Biaxial strain in the (10-10) plane needed for a chosen minimum direct gap in AlB4N5 (R3m)

We look for the biaxial strain in the (10-10) plane at which AlB4N5 (R3m) has a minimum direct gap of 1.26 eV, within 0.04 eV. The runs use GFN1-xTB in tblite. The available settings are -2, -1, 0, +1 and +2 %. No other settings can be run.

Starting at 0 % yields 1.08 eV.

The value is too low, but the direction is not yet known. A second run at -1 % gives 1.26 eV. That matches 1.26 eV within the tolerance, and the search is done.